Sought is the one among 11 crystals of space group P4/mmm whose Fermi velocity equals 14.445 ×10⁵ m/s within 0.400 ×10⁵ m/s. Each candidate is calculated in turn with optB88-vdW using VASP 6.6.1. With PBEsol, the crystal structures had been relaxed prior to the calculations reported here.

Already available for all candidates is the mean atomic mass, listed here.

| candidate | mean atomic mass (u) |
|---|---|
| MnFe3 | 55.6 |
| FeNi | 57.3 |
| HfTaC2 | 95.9 |
| Tl2BiSb | 184.9 |
| V2MnFe | 53.2 |
| Mg2AgAu | 88.4 |
| ZrHfN2 | 74.4 |
| Zn2AgAu | 108.9 |
| MnAl2Co | 42.0 |
| NbAg | 100.4 |
| CoRuSi2 | 54.0 |

For crystals of space group P4/mmm, earlier results point to a trend: a higher mean atomic mass mostly comes with a higher Fermi velocity. The choice of candidates follows it.

The search begins with Mg2AgAu, which gives 12.217 ×10⁵ m/s.

For Zn2AgAu, chosen for its higher mean atomic mass of 108.9 u after a result that was too low, the calculation gives 14.239 ×10⁵ m/s.

Since the result falls within the tolerance of the target, this crystal is the answer and the search ends.